## Which share of Fe replaced by Al brings the density of FeCo (CsCl type) to a set value

The question is which share of Fe replaced by Al gives FeCo (CsCl type) a density of 6.9 g/cm³, to within 0.1 g/cm³, and it is answered by PET-OMat-S calculations in UPET 0.3.1. Here the available settings are 0, 33.3, 66.7 and 100 %, and results exist for no others.

We begin at 100 % and obtain 6.2 g/cm³. We started at one end of the available settings, and the value there is too low. Only the settings on the opposite side can help, so the next run uses 66.7 % and yields 6.9 g/cm³. With this result inside the tolerance, the search is finished.